Finding the share of Zn replaced by Mg at which ZnCdTe2 (P3m1) reaches a target density

The question here is at which share of Zn replaced by Mg the density of ZnCdTe2 (P3m1) reaches 5.83 g/cm³, within 0.05 g/cm³, and we answer it with PBEsol calculations in VASP 6.6.1. Keep in mind, though, that runs are possible at 0, 33.3, 66.7 and 100 % and nowhere in between.

Our opening run at 66.7 % yields 5.12 g/cm³. That is too low, and from a single run we can't tell which way to move, so the second run goes at 33.3 %. It gives 5.45 g/cm³. Right direction, not enough distance, so we push on to 0 %, which gives 5.80 g/cm³. That result is within the tolerance, and the search ends.

Below, the runs we just went through are gathered into a single table, kept in the order they were done.

| share replaced (%) | density (g/cm³) |
|---|---|
| 66.7 | 5.12 |
| 33.3 | 5.45 |
| 0 | 5.80 |